**Which of the crystals of two elements has the elastic constant C44 we want**

Here there are 15 crystals of two elements, and the goal is the one whose elastic constant C44 comes to 115 GPa, within 10 GPa. Each candidate is calculated separately with r2SCAN, using VASP. From earlier calculations we already know the volume per atom of each candidate, which is listed here:

| candidate | structure | volume per atom (Å³) |
|---|---|---|
| LaH2 | fluorite | 15.1 |
| CuO | wurtzite | 11.1 |
| Ni3Ge | Cu3Au type | 11.1 |
| PdS | P4_2/mmc | 18.8 |
| LaN | wurtzite | 21.8 |
| PtPb | NiAs type | 22.4 |
| Si7Ge | I-42m | 20.4 |
| Mn3Si | Cu3Au type | 12.6 |
| Ga2Pd | antifluorite | 17.3 |
| NbW | CsCl type | 16.8 |
| BeO | rock salt | 6.0 |
| AlPt | P2_13 | 14.5 |
| TaN | wurtzite | 13.0 |
| TiSe | WC type | 17.1 |
| ZrB2 | P6/mmm | 10.3 |

Among earlier results for crystals of two elements, those with a larger volume per atom mostly have a lower elastic constant C44, so that is what guides the choice here.

1. Our first pick is ZrB2. It comes out at 257 GPa.
2. We're above the target, so we pick Ga2Pd, whose volume per atom of 17.3 Å³ is larger. That gives 20 GPa.
3. Following a straight line through the last two results lands at a volume per atom near 14.5 Å³. AlPt, at 14.5 Å³, is the nearest remaining match, and it gives 81 GPa.
4. A straight line through the last two results puts the target at a volume per atom of about 12.9 Å³. Among the candidates left, TaN comes nearest with 13.0 Å³, and it gives 57 GPa.
5. Contrary to the rule of thumb, TaN ends up further from the target. Clearly more than the volume per atom matters, but the search continues. We're below the target, so we pick Ni3Ge, whose volume per atom of 11.1 Å³ is smaller. That gives 118 GPa.

With that result, close to 115 GPa, this crystal is the one the search was looking for.